Selection of a crystal with a target density from crystals of space group R3m

The question addressed here is which of 16 crystals of space group R3m has a density of 2.87 g/cm³, within 0.20 g/cm³. The density is calculated with rVV10 in VASP, one candidate at a time. For all candidates, the mean atomic mass is available beforehand. The values are as follows.

```
candidate    mean atomic mass (u)
Sc2GeTe4                     96.1
BN                           12.4
GeSb2Te2Se2                 104.2
LiNO3                        13.8
AlIn6As2P5                   72.9
Al2SbAs                      62.7
SiPbAs2                      96.3
LiAsO3                       26.0
HgSnTeSe                    131.5
SiPbSb2                     119.7
Ge4SeS3                      58.2
WS2                          82.7
SiPbBi2                     163.3
SnGeSiC                      57.9
SiPbP2                       74.3
ScAl2In2N5                   39.9
```

Earlier results for crystals of space group R3m show that those with a higher mean atomic mass mostly have a higher density. This guides the choice of candidates. Starting with Ge4SeS3, the calculation gives a density of 4.26 g/cm³. As the value exceeds the target, the next candidate is chosen with a lower mean atomic mass. This is LiAsO3 (26.0 u), which yields 2.94 g/cm³. The result matches the target of 2.87 g/cm³, so this is the crystal that was looked for.